Here's the question. At what biaxial strain in the (001) plane does the density of AlCu (C2/m) reach 5.34 g/cm³, within 0.02 g/cm³? We answer it with PBEsol calculations in VASP. The choices are 0, +1, +2 and +3 %. Those are the only settings we can run.

Let's begin at 0 %. We get 5.51 g/cm³.
Right now we are too high. Here is the physics: stretching a crystal usually lowers its density. That points to +2 %. The result is 5.37 g/cm³.
Good direction. Not enough, though. We push on to +3 % and get 5.29 g/cm³.
+2 % and +3 % are neighbours. The target of 5.34 g/cm³ lies between their results. Neither result is within the tolerance, though. The closest is +2 %, with 5.37 g/cm³. A straight line between the two reaches 5.34 g/cm³ at about +2.4 %.